The task is to find, among 14 crystals of three elements, one whose effective electron mass is 0.483 mₑ to within 0.020 mₑ. Each candidate is calculated separately with PBEsol+D3 in SIESTA 5.4.2. The table below lists the minimum direct gap of every candidate, taken from earlier calculations.

| candidate | structure | minimum direct gap (eV) |
|---|---|---|
| Al2InSb3 | P3m1 | 0.785 |
| Ca2AsBr | R-3m | 1.726 |
| Ga3AlN4 | P3m1 | 2.381 |
| CaPb2O5 | C2/c | 0.461 |
| MgCd2S3 | P3m1 | 1.720 |
| SrMgO4 | I422 | 2.694 |
| Cd3SeS2 | I-4m2 | 1.025 |
| Zn2In2O5 | P6_3/mmc | 0.854 |
| Rb4HCl3 | P4/mmm | 3.528 |
| Ca2AsCl | R-3m | 1.606 |
| MgZnI4 | P2/m | 2.558 |
| K3AuO | Pm-3m | 0.443 |
| MgGeN2 | R-3m | 2.660 |
| Al2GaAs3 | I-4m2 | 1.355 |

Among crystals of three elements, a larger minimum direct gap mostly goes with a larger effective electron mass, according to earlier results. We use this to choose the next candidate.

1. For the first candidate, Ca2AsCl, the calculation gives 0.419 mₑ.
2. The result is below the target. We therefore turn to a crystal with a larger minimum direct gap, namely Ca2AsBr (1.726 eV), and obtain 0.405 mₑ.
3. This runs against the rule of thumb: Ca2AsBr takes us further from the target. Other factors besides the minimum direct gap play a part, so the search goes on. To bring the value up, we pick a crystal whose minimum direct gap is larger: Ga3AlN4, at 2.381 eV. The result is 0.203 mₑ.
4. Contrary to expectation, the result for Ga3AlN4 lies further from the target. The minimum direct gap is only a rough guide, and we continue. Since the value is too low, we choose Rb4HCl3, whose minimum direct gap is larger, at 3.528 eV. Its result is 0.495 mₑ.

Its value matches the target of 0.483 mₑ within the tolerance, and the search stops after four runs.